**A target gap between filled and empty levels among point defects in crystals that contain oxygen**

The workflow calculates the gap between filled and empty levels of 11 point defects in crystals that contain oxygen, one at a time. It stops when a result lies within 0.10 eV of 1.19 eV. The calculations use r2SCANh in the unnamed code.

The following table lists the distance to the site's neighbours of each candidate. These values come from earlier calculations.

```
candidate	crystal structure	defect	mean distance to neighbours (Å)
PbO2	Pbcn	S-doped, cell of 24 atoms	2.4884
Mg2VO3	Immm	S-doped, cell of 36 atoms	2.3022
SrTiO3	I4/mcm	Ba-doped, cell of 40 atoms	2.3288
SiO2	I-42d	6.25% Fe	1.7638
BaTiO3	P4mm	Ge-doped, cell of 30 atoms	2.4091
Si2N2O	Cmc2_1	W-doped, cell of 60 atoms	1.9414
Ca2SnO4	Pbam	P-doped, cell of 28 atoms	2.5965
Sr3SiO	Pnma	S-doped, cell of 40 atoms	2.7998
CrIn2TeO8	Cmmm	F-doped, cell of 24 atoms	2.0031
Sc2Ge2O7	C2/m	Se-doped, cell of 33 atoms	2.2051
HfO2	P2_1/c	As-doped, cell of 24 atoms	2.5527
```

Among point defects in crystals that contain oxygen, a larger distance to the site's neighbours mostly goes with a smaller gap between filled and empty levels. The search uses this to choose the next candidate.

P-doped Ca2SnO4 is calculated first. It gives 1.42 eV. This result is too high. The next candidate therefore has a larger distance to the site's neighbours. It is S-doped Sr3SiO, with a distance to the site's neighbours of 2.7998 Å. Its result is 1.17 eV. This crystal is the one that was looked for. The search ends here.